This part asks at which biaxial strain in the (0001) plane the effective electron mass of Hf3Se5S (R3) comes to 0.43 mₑ, with a tolerance of 0.01 mₑ. To answer this, calculations were run with LDA in GPAW 26.7.0. A separate method, r2SCAN+D3(BJ), was used to relax the crystal structures before these calculations were made. It should be kept in mind that runs are possible only at -1, -0.5, 0, +0.5 and +1 %.

A first run is made at 0 %, and it gives 0.45 mₑ. The result lies above the target, but with only one run it is not clear which way to move. A second run at +1 % gives 0.50 mₑ.

Following a straight line through the last two points, the target should be reached at about -0.40 %. At -0.5 %, the closest setting available, the result is 0.43 mₑ. This result is close enough to the target of 0.43 mₑ, and the search stops after three runs.